A crystal with a formation energy of -0.9977 eV/atom, within a tolerance of 0.0200 eV/atom, is sought among 12 crystals of space group P3m1 that contain sulfur. Calculations are performed one crystal at a time, with r2SCAN+D3(BJ) in GPAW 26.7.0.

The mean atomic mass of each candidate is already known and is listed below.

```
candidate   mean atomic mass (u)
W3MoTe4S4                 107.18
MoSnSeS3                   64.97
GaIn2Se2S2                 74.49
TiSnSeS3                   56.95
Ga4Tl4Se7S                105.08
Re2W2Se7S                 110.41
ReMo3Se2S6                 68.70
Pt5Te3Se6S                124.27
Sn5TeSe8S                  92.33
Ga8Se5S3                   65.55
Pt4Se5S3                  105.95
Ti4Se7S                    64.69
```

For crystals of space group P3m1 that contain sulfur, earlier results indicate that the formation energy is mostly higher where the mean atomic mass is higher. The candidates are chosen on this basis. Starting with ReMo3Se2S6, a value of -0.8331 eV/atom was obtained. To bring the value down, the search moved to a lower mean atomic mass: TiSnSeS3, with 56.95 u, gave -1.0036 eV/atom. With this result inside the tolerance, the search among the crystals was concluded after two runs.